We sought the thickness of a film with (001) faces at which the density of states near the Fermi level of WSiGe (Cmcm) reaches 0.565 states/eV per atom, within 0.002 states/eV per atom, using r2SCAN calculations in VASP 6.6.1. The atomic positions and cell parameters used were those obtained from a previous PBE relaxation. Runs are available at 4.6, 7, 9.3 and 11.6 Å and at no other settings.

We began at 4.6 Å, which yields 0.815 states/eV per atom.

Since the first run was made at an extreme setting and the value obtained was too high, the remaining settings all lie on one side. Of these, 7 Å is the next, and it gives 0.583 states/eV per atom.

As the value moved towards the target without reaching it, we went on to 9.3 Å, where the result is 0.564 states/eV per atom.

With the target of 0.565 states/eV per atom now matched within the tolerance, the search ends after three runs.